Tuning the uniaxial stress of InBi (Immm) by strain along [100] under uniaxial stress

Target: a uniaxial stress of -1.101 GPa for InBi (Immm), within 0.090 GPa. The setting varied is strain along [100] under uniaxial stress, and the uniaxial stress is calculated with PBEsol using VASP. Only the following settings can be checked: -1, -0.5, +0.5 and +1 %.

Starting at +0.5 % yields 0.447 GPa.

So far the value is too high, and more stretching needs more tensile stress. On that basis -0.5 % is next. Outcome: -0.501 GPa.

On a linear estimate the target lies at about -1.13 %. Running at the nearest available setting, -1 %, yields -1.050 GPa.

Since this is within tolerance, the search ends after three runs.